# Which of the crystals that contain cadmium has the wanted density

Among 11 crystals that contain cadmium, which one has a density of 6.5 g/cm³, within 0.1 g/cm³? To answer this, we calculate the density with PET-OMAD-S+D3(BJ) in UPET 0.3.1, one candidate after another.

The mean atomic mass requires no new calculation. The table shows it for every candidate.

```
candidate,mean atomic mass (u)
CdCu2SiTe4 (I-42m),97
ZnCdHgTe3 (Imm2),127
Cd6SeS5 (Cm),76
Mg3CdS4 (Amm2),39
CdS (zinc blende),72
ZnCd3HgTe5 (Cm),124
Cd3Se2S (Imm2),88
Zn3CdSe3S (R3m),72
Cd3Se2S (Cc),88
ZnCdSeS (R3m),72
Cd5TeS4 (R3m),82
```

For crystals that contain cadmium, earlier results indicate that the mean atomic mass and the density tend to rise together. This informs which candidate to try.

A first calculation, for Cd3Se2S (Imm2), gives a density of 5.6 g/cm³.

The value is too low. A higher mean atomic mass is called for, so CdCu2SiTe4 comes next (97 u). The result is 6.1 g/cm³.

This is too low. The next candidate should have a higher mean atomic mass. We take ZnCd3HgTe5, with a mean atomic mass of 124 u. It gives 6.5 g/cm³.

The search is complete after three runs. This is the crystal sought.